Which biaxial strain in the (001) plane brings the volume per atom of RbBa4Sb3O (I4/mcm) to its target value

For RbBa4Sb3O (I4/mcm) we set out to find the biaxial strain in the (001) plane at which its volume per atom reaches 37.9 Å³, within 0.1 Å³, by calculation with SevenNet-0 in SevenNet 0.13.0. The set of settings we were able to run comprises -2, -1, 0, +1 and +2 % and nothing else.

A first run at 0 % yielded 38.4 Å³. Since stretching a crystal usually gives it more volume, and the value found so far was too high, the search shifted to -2 %, where the result was 37.5 Å³. Following a straight line through the previous two results, we expected to meet the target at about -1.1 %. The closest available setting, -1 %, gave 37.9 Å³. Since this is within the tolerance, the search was complete.